A screen of films with (11-20) faces that contain phosphorus by ionisation energy

Using PBE in VASP, we calculate the ionisation energy of 13 films with (11-20) faces that contain phosphorus one by one until one reaches 3.54 eV, within 0.02 eV. Previous calculations provide the mean nearest-neighbour distance of each candidate. They are listed in the table below.

```
candidate           crystal structure    film  mean nearest-neighbour distance (Å)
Ga5As4P(11-20)                    R3m   6.0 Å                                2.444
Al5AsP4(11-20)                    R3m   5.9 Å                                2.364
Al2GaP3(11-20)                   P3m1   5.8 Å                                2.355
AlGa2As2P(11-20)                 P3m1   6.0 Å                                2.417
GaCuPCl(11-20)                    R3m   7.7 Å                                2.242
Al2Ga3As3P2(11-20)                R3m   4.0 Å                                2.369
GaAlP2(11-20)                    P3m1  11.7 Å                                2.352
K2Pb2SbP(11-20)                  P3m1   4.4 Å                                2.926
Al5Sb2P3(11-20)                   R3m   4.1 Å                                2.379
Al2SbP(11-20)                     R3m   4.1 Å                                2.398
In3As2P(11-20)                   P3m1   6.5 Å                                2.616
GaInSbP(11-20)                   P3m1   4.3 Å                                2.462
Mg2PBr(11-20)                     R3m  16.9 Å                                2.487
```

Earlier data on films with (11-20) faces that contain phosphorus show a tendency that helps here. Those with a larger mean nearest-neighbour distance mostly have a lower ionisation energy, and the next candidate is chosen accordingly.

The first candidate is Al2Ga3As3P2(11-20), with an ionisation energy of 5.49 eV.

Since the result lies above the target, we turn to a crystal with a larger mean nearest-neighbour distance. This is K2Pb2SbP(11-20), at 2.926 Å, and it gives 3.53 eV.

The search ends with this crystal, after two runs.